### Finding the strain along [001] under uniaxial stress that gives AlGa4SbAs4 (Imm2) a chosen mean nearest-neighbour distance

Let's find the strain along [001] under uniaxial stress at which the mean nearest-neighbour distance of AlGa4SbAs4 (Imm2) hits 2.4802 Å, within 0.0005 Å. We use UPET 0.3.1 with PET-MAD-S 1.6 for each run. Keep in mind that runs are possible only at -3.6, -2.4, -1.2 and 0 %, and at no other setting.

We begin at 0 %, which gives 2.4832 Å. The value so far is too high. We know that stretching a crystal usually moves its atoms apart, so the next setting should be on the side this points to. That is −1.2 %, and it gives 2.4799 Å. Close enough, so no further runs are needed.